**Finding the biaxial strain in the (001) plane at which CoNi5Ir2Si8 (Pm) reaches a target volume per atom**

At what biaxial strain in the (001) plane is the volume per atom of CoNi5Ir2Si8 (Pm) 13.2 Å³, to within 0.1 Å³? We find out with r2SCAN calculations in VASP. Runs are possible only at 0, +1.5, +3 and +4.5 %.

The first try uses 0 % and yields 12.5 Å³. The value so far is too low. Since stretching a crystal usually gives it more volume, the next run uses +1.5 %. It gives 12.8 Å³. The linear estimate from the last two runs is about +3.5 %. We run at +3 %, the closest available setting, and get 13.0 Å³. A straight line through the last two results puts the target at roughly +4.5 %. At +4.5 %, the nearest setting available, the value is 13.3 Å³. The value falls within the tolerance. No further run is needed.